Among 9 mercury-doped crystals, we look for a substitution energy of 1.1 eV, allowing a tolerance of 0.1 eV. The substitution energy is computed with PET-OMAD-S in UPET, one candidate at a time. As a starting point, the table below gives the distance to the site's neighbours of each candidate, taken from earlier calculations.

| candidate | crystal structure | defect | mean distance to neighbours (Å) |
|---|---|---|---|
| InP | zinc blende | Hg-doped, cell of 32 atoms | 2.5260 |
| GaInSb2 | Cm | Hg-doped, cell of 24 atoms | 2.7569 |
| LiZnN | half-Heusler | Hg-doped, cell of 48 atoms | 2.3326 |
| InMo6As | Pm-3 | Hg-doped, cell of 32 atoms | 2.7936 |
| In2Au | antifluorite | Hg-doped, cell of 24 atoms | 2.8768 |
| AlIn4Sb4As | R3m | Hg-doped, cell of 30 atoms | 2.7590 |
| ZnCdTe2 | P-4m2 | Hg-doped, cell of 32 atoms | 2.8124 |
| LiGaAg2 | Heusler | Hg-doped, cell of 32 atoms | 2.8238 |
| Ag3AsSe4 | I-42m | Hg-doped, cell of 32 atoms | 2.6606 |

Earlier results for mercury-doped crystals show a tendency for the substitution energy to be lower when the distance to the site's neighbours is larger. This is used to guide the selection.

We start with Hg-doped ZnCdTe2, which gives 0.5 eV.

Since the result is too low, the next candidate should have a smaller distance to the site's neighbours. We choose Hg-doped GaInSb2, with 2.7569 Å, and obtain 0.6 eV.

From the last two results, a linear estimate suggests a distance to the site's neighbours of about 2.4794 Å. We therefore calculate Hg-doped InP, whose distance to the site's neighbours of 2.5260 Å is the closest left, and obtain 1.1 eV.

No further crystals need to be examined, since this one meets the target within the tolerance.